Finding the biaxial strain in the (110) plane that gives ZrHfN2 (P4/nmm) the wanted volume per atom

Our goal here: a volume per atom of 11.111 Å³ for ZrHfN2 (P4/nmm), within 0.030 Å³, by choosing the right biaxial strain in the (110) plane. All runs are done with PBEsol in VASP 6.6.1. Runs can only be done at the following settings: -3.6, -2.4, -1.2 and 0 %.

Our starting point is 0 %, with a result of 11.565 Å³. The result so far is too high. Since stretching a crystal usually gives it more volume, the next run uses -2.4 %, which gives 11.132 Å³. That falls within the tolerance, so the search is finished.